The aim is to find which of 8 crystals of space group R-3m has a volume per atom of 7.620 Å³, within 0.800 Å³. The volume per atom is calculated for one candidate at a time with PBE+D3 in VASP 6.6.1. The following table gives the known mean atomic mass of every candidate.

```json
[
  {"candidate": "LiSbSe2", "mean atomic mass (u)": 72},
  {"candidate": "AgBiSe2", "mean atomic mass (u)": 119},
  {"candidate": "ZnSiN2", "mean atomic mass (u)": 30},
  {"candidate": "LiSbTe2", "mean atomic mass (u)": 96},
  {"candidate": "Ca4Li2CdHg", "mean atomic mass (u)": 61},
  {"candidate": "LiSbS2", "mean atomic mass (u)": 48},
  {"candidate": "As2Se3", "mean atomic mass (u)": 77},
  {"candidate": "B", "mean atomic mass (u)": 11}
]
```

Previous results for crystals of space group R-3m show mean atomic mass and volume per atom rising together in most cases, those with a higher mean atomic mass having a larger volume per atom. This was used to direct the search. The first candidate is LiSbTe2, with a calculated volume per atom of 27.874 Å³. This result is too high, so a crystal with a lower mean atomic mass is taken next: ZnSiN2, with 30 u. It gives 8.613 Å³. To lower the result, a candidate with a lower mean atomic mass is selected: B (11 u), giving 7.167 Å³. As the result lies within the tolerance, the search ended with this crystal.